The task is to find a crystal with a band gap of 1.661 eV, within 0.030 eV, among 11 crystals that contain cadmium. Each candidate is calculated separately with PBEsol in GPAW 26.7.0.

The table below lists the formation energy of each candidate, as known from earlier calculations.

```
candidate	structure	formation energy (eV/atom)
ZnCd3Te2Se2	Pm	-0.471
MgZn4CdO6	Cm	-1.582
Mg2CdWTe6	Imm2	-0.049
Na2CdSnSe3S	Cm	-0.693
Cd4Te3Se	P-4m2	-0.416
Al2CdHg3Pd2	Pm	-0.257
Cd4Hg2SeS5	P3m1	-0.484
SrCdSn2O6	R3	-1.900
Cd3Se2S	Imm2	-0.587
CdHgSn2Te4	Cm	-0.197
CdCu3S4	P3m1	-0.264
```

Among crystals that contain cadmium, a higher formation energy has in earlier results mostly gone together with a smaller band gap. The search draws on this tendency.

The search starts with ZnCd3Te2Se2. The result is 0.379 eV. The value lies below the target. A lower formation energy is called for, and SrCdSn2O6, at −1.900 eV/atom, gives 1.666 eV. This lies within the tolerance. This crystal is the one that was sought.